Calculations with LDA in GPAW 26.7.0 are used to identify which of 13 crystals of three elements has a density of 5.7 g/cm³, to within 0.2 g/cm³. They are done one candidate at a time. The following table gives the known mean atomic mass of every candidate.

```
candidate  structure  mean atomic mass (u)
BaMg2P2        P-3m1                  49.6
HfSiS         P4/nmm                  79.5
RbZn4As3      P4/mmm                  71.5
Li2CuSb        F-43m                  49.8
Al2GaAs3        Imm2                  58.1
YPd2Si2       I4/mmm                  71.6
AlGa2P3        I-4m2                  43.2
Al3BN4          P3m1                  18.5
GeSnTe2           Pm                 111.6
CaBe2P2        P-3m1                  24.0
MnHg2Te3          Cm                 139.8
LiVS2          P-3m1                  30.5
CaMgSe2       P4/mmm                  55.6
```

Earlier results for crystals of three elements show that those with a higher mean atomic mass mostly have a higher density. This guides the choice of the next candidate.

Starting with MnHg2Te3, the density is found to be 7.5 g/cm³. This is too high, so a crystal with a lower mean atomic mass is chosen next: GeSnTe2, with a mean atomic mass of 111.6 u. It gives 6.6 g/cm³. A straight line through the last two results puts the target at a mean atomic mass of about 83.4 u. Of the remaining candidates, HfSiS comes nearest (79.5 u), and it gives 8.3 g/cm³. The calculation for HfSiS does not follow the rule of thumb, since it moved away from the target. The mean atomic mass alone is therefore not decisive, and the search continues. Since the value lies above the target, LiVS2 follows, with its lower mean atomic mass of 30.5 u. It yields 3.7 g/cm³. According to a straight line through the last two points, the target lies at a mean atomic mass of about 51.8 u. The remaining candidate closest to this is Li2CuSb (49.8 u), giving 5.6 g/cm³. With this value the target of 5.7 g/cm³ is met within the tolerance, and this crystal is taken as the one sought.